Using VASP with r2SCAN, we search for the share of Rh replaced by Fe at which the density of states near the Fermi level of Rh (fcc) equals 1.287 states/eV per atom within 0.010 states/eV per atom. Calculations can only be run at the following settings: 0, 3.7, 6.25 and 12.5 %.

At 6.25 %, the first calculation gives 1.252 states/eV per atom.

Since the value is too low and one run cannot indicate the direction, we try 12.5 % next. This gives 1.083 states/eV per atom.

The value moved away from the target. Trying 0 %, on the other side, gives 1.343 states/eV per atom.

A linear estimate from the last two runs puts the target at about 2.7 %. The nearest setting we can use is 3.7 %, giving 1.312 states/eV per atom.

The target of 1.287 states/eV per atom lies between the results for 3.7 % and 6.25 %, which are neighbouring settings, but neither result falls within the tolerance. The closer of the two is 3.7 %, with 1.312 states/eV per atom. A straight line between the two results would reach the target at about 4.8 %.